### Search among films that contain oxygen for a given band gap

Search among 17 films that contain oxygen for a band gap of 2.144 eV, tolerance 0.200 eV. Each candidate run separately with PBEsol in VASP.

Earlier calculations give the mean nearest-neighbour distance of each candidate. They are listed below.

<table>
<tr><th>candidate</th><th>crystal structure</th><th>film</th><th>mean nearest-neighbour distance (Å)</th></tr>
<tr><td>ScGaO3(001)</td><td>Pnma</td><td>7.5 Å</td><td>1.960</td></tr>
<tr><td>NaClO4(001)</td><td>Cmcm</td><td>7.1 Å</td><td>1.605</td></tr>
<tr><td>MgZnCd2O4(11-20)</td><td>P3m1</td><td>5.1 Å</td><td>1.993</td></tr>
<tr><td>LuTaO4(010)</td><td>P2/c</td><td>10.8 Å</td><td>1.953</td></tr>
<tr><td>TiO2(101)</td><td>–</td><td>10 Å, O at the surface</td><td>1.841</td></tr>
<tr><td>BaSeO3(010)</td><td>P2_1/m</td><td>8.5 Å</td><td>1.898</td></tr>
<tr><td>AlInO3(11-20)</td><td>R3c</td><td>10.3 Å</td><td>1.913</td></tr>
<tr><td>Cs2O(11-20)</td><td>R-3m</td><td>18.6 Å</td><td>2.727</td></tr>
<tr><td>CuPtO2(110)</td><td>Pmna</td><td>8.2 Å</td><td>1.926</td></tr>
<tr><td>MoPbO4(001)</td><td>I4_1/a</td><td>6.0 Å</td><td>1.892</td></tr>
<tr><td>HfTiO4(100)</td><td>P-42_1m</td><td>9.4 Å</td><td>1.888</td></tr>
<tr><td>LaLuY2O6(010)</td><td>–</td><td>8 Å, Lu at the surface</td><td>2.150</td></tr>
<tr><td>ZnO(110)</td><td>rock salt</td><td>9.0 Å</td><td>2.046</td></tr>
<tr><td>YNbO4(100)</td><td>P2_1</td><td>15.3 Å</td><td>1.996</td></tr>
<tr><td>Al2O3(10-11)</td><td>R-3c</td><td>3.9 Å</td><td>1.731</td></tr>
<tr><td>ZnSi2SnO6(001)</td><td>C2/c</td><td>7.7 Å</td><td>1.700</td></tr>
<tr><td>LiGaO2(001)</td><td>I4_1/amd</td><td>4.3 Å</td><td>1.991</td></tr>
</table>

For films that contain oxygen, a larger mean nearest-neighbour distance mostly goes with a smaller band gap. That is from earlier results. We use it to pick the next candidate. Run 1 is AlInO3(11-20). Its band gap comes out at 1.829 eV. Too low a result points to a smaller mean nearest-neighbour distance, and TiO2(101), at 1.841 Å, is calculated next, yielding 2.094 eV. The crystal we looked for is found. The search ends.